We calculate the lattice parameter a of WMo3 (Immm) with EAM in LAMMPS at several values of the share of Mo replaced by Ta until it equals 3.158 Å within 0.001 Å. The calculations can be run at 0, 3.7, 6.67 and 16.67 % and at no other setting.

The run at 3.7 % comes out at 3.161 Å.

Too high, and one run shows no direction, so a second run follows at 0 %: 3.158 Å.

This is within the tolerance of the target, so the search ends.